For SnSe (Pnma), the electron affinity is to be brought to 3.757 eV, within 0.010 eV, by choice of number of layers. Each run is a calculation with PBEsol in SIESTA 5.4.2. The crystal structures had been relaxed with rev-vdW-DF2 beforehand. The calculations are restricted to the settings 1, 2, 3 and 4 layers.

Starting at 3 layers gives 3.730 eV. The value is too low, and the direction is not yet known. A second run at 2 layers gives 3.631 eV. The value moved away from the target. Turning to the other side, to 4 layers, gives 3.760 eV. The result lies within the tolerance, and the search stops here, after three runs.